The aim was to find the strain along [0001] under uniaxial stress for which the mean nearest-neighbour distance of NaHF2 (R-3m) equals 1.446 Å within 0.001 Å. All runs used MACE-MPA-0 in MACE 0.3.16. Calculations are available only at the following settings: -3.6, -2.4, -1.2 and 0 %.

The first setting, −2.4 %, gives a value of 1.449 Å.

It is known that stretching a crystal usually moves its atoms apart. As the value so far was too high, the search moved to −3.6 %, where the result was 1.446 Å.

This lies within the tolerance of the target value, and the search therefore stops here.